### Tuning the minimum direct gap of BaSe (rock salt) by pressure

Calculations with PBEsol in VASP are used to find the pressure at which the minimum direct gap of BaSe (rock salt) comes to 1.80 eV, to within 0.01 eV. Calculations are available only at 0, 1, 2 and 4 GPa.

The search begins at 2 GPa, where the result is 1.91 eV.

The value lies above the target, but with only one point the direction in which to proceed is undetermined. A run at 0 GPa gives 2.03 eV.

A linear estimate from the last two runs places the target at about 3.8 GPa. The run is made at 4 GPa, the nearest available setting, and gives 1.81 eV.

The result meets the target of 1.80 eV within the tolerance, so the search stops after three runs.